Which of 14 crystals of three elements reaches a band gap of 5.23 eV, within 0.20 eV? To answer this, the band gap is computed with HSE06 in VASP 6.6.1 for one candidate at a time. The geometries entering the workflow had already been relaxed using r2SCAN, not the method of the property calculations. The mean atomic mass of every candidate is already known and is listed in the table below.

```json
[
  {"candidate": "CuPd2Ge (Heusler)", "mean atomic mass (u)": 87.25},
  {"candidate": "Ga4InSb5 (R3m)", "mean atomic mass (u)": 100.25},
  {"candidate": "CaTiO3 (Pnma)", "mean atomic mass (u)": 27.19},
  {"candidate": "Al3AsP2 (Imm2)", "mean atomic mass (u)": 36.30},
  {"candidate": "Ta2PtW (Ama2)", "mean atomic mass (u)": 185.20},
  {"candidate": "Zn5Te4Se (Cm)", "mean atomic mass (u)": 91.63},
  {"candidate": "Cu3BiS4 (I-42m)", "mean atomic mass (u)": 65.98},
  {"candidate": "AlPO4 (I-4)", "mean atomic mass (u)": 20.33},
  {"candidate": "KMgSb (P4/nmm)", "mean atomic mass (u)": 61.72},
  {"candidate": "Ba2PdO3 (Immm)", "mean atomic mass (u)": 71.51},
  {"candidate": "Si2GeN4 (P2_1/m)", "mean atomic mass (u)": 26.40},
  {"candidate": "Zn4SeS3 (P3m1)", "mean atomic mass (u)": 54.58},
  {"candidate": "YCrO3 (Pnma)", "mean atomic mass (u)": 37.78},
  {"candidate": "NiWSe4 (P2/c)", "mean atomic mass (u)": 93.07}
]
```

Among crystals of three elements, earlier results show that those with a higher mean atomic mass mostly have a smaller band gap. This guides the choice of the next candidate.

1. The first candidate is Ba2PdO3, whose band gap comes out as 1.69 eV.
2. The result falls short of the target, so the search moves to AlPO4, whose mean atomic mass of 20.33 u is lower. It gives 7.66 eV.
3. A linear estimate based on the last two results points to a mean atomic mass of about 41.16 u, so YCrO3, whose mean atomic mass of 37.78 u is nearest among those left, is calculated next. It gives 4.07 eV.
4. Following a straight line through the previous two results, the target should lie at a mean atomic mass near 32.14 u. Of the crystals not yet calculated, Al3AsP2 (36.30 u) is closest, giving 2.17 eV.
5. The result for Al3AsP2 moved away from the target, against the rule of thumb, which shows that mean atomic mass is not all that matters. The search continues. Since the result lies below the target, a crystal with a lower mean atomic mass is taken next: Si2GeN4, at 26.40 u, which gives 5.32 eV.

With this value the crystal meets the requirement, and no further candidates need to be calculated.